Task: among 11 crystals that contain tantalum, find one with a minimum direct gap of 3.544 eV to within 0.080 eV. Candidates are calculated one after another with MS2 in VASP. The crystal structures were relaxed beforehand with PBE.

Known mean atomic mass values for the candidates:

| candidate | mean atomic mass (u) |
|---|---|
| Ba2TaBiO6 (Amm2) | 76.1 |
| K2TaNbO6 (R3m) | 44.8 |
| YTaO4 (P2/c) | 55.6 |
| NaLiTa2O6 (R3) | 48.8 |
| Li2TaNbO6 (R3) | 38.4 |
| LaTaPb2O6 (R3) | 83.0 |
| TaAlO4 (I4_1/a) | 45.3 |
| Ta2O5 (Cmmm) | 63.1 |
| TaNbO5 (Pmn2_1) | 50.6 |
| LuTaPb2O6 (R3) | 86.6 |
| TaAlO4 (Pc) | 45.3 |

In earlier results for crystals that contain tantalum, those with a higher mean atomic mass mostly showed a smaller minimum direct gap. So we lean on the mean atomic mass when choosing.

1. TaAlO4 (I4_1/a) goes first and gives 3.732 eV.
2. The last result is above the target, so the search moves to a higher mean atomic mass. NaLiTa2O6, with 48.8 u, gives 3.512 eV.

This is the crystal we were looking for, found after two runs.